Which biaxial strain in the (001) plane gives Fe3Ni2Pd (C2/m) the wanted strain normal to the plane

Question: at which biaxial strain in the (001) plane does the strain normal to the plane of Fe3Ni2Pd (C2/m) reach -0.769 %, within 0.200 %? Calculations with PBEsol in VASP answer it. Runs are available only at -2, -1, +1 and +2 %.

At +2 %, the first run gives -1.661 %. Current value: too low. It is known that a crystal that is stretched in a plane usually gets thinner across it. That points to -1 %, which gives 0.961 %.

A straight line through the last two runs reaches the target at about +1.0 %. The nearest setting available is +1 %. It gives -0.864 %. This is within the tolerance. The search ends.